### Band gap of Sr3P2O8 (R-3m) as a function of strain along [11-20] under uniaxial stress

We look for the strain along [11-20] under uniaxial stress that brings the band gap of Sr3P2O8 (R-3m) to 8.219 eV (tolerance 0.008 eV), calculating with PBE0@PBE in GPAW 26.7.0. The geometries used here were relaxed with r2SCAN in a separate step. The calculations can be run at -1, 0, +1 and +2 % and at no other settings.

The search begins at 0 %, with a result of 8.234 eV. The value is too high. With a single point the direction is unclear, so we try +1 %, which gives 8.194 eV. Neither 0 % nor +1 % gives a result within the tolerance, although the target 8.219 eV lies between them and no setting lies in between. Of the two, 0 % is closer, with 8.234 eV. A linear estimate places the target at about +0.4 %.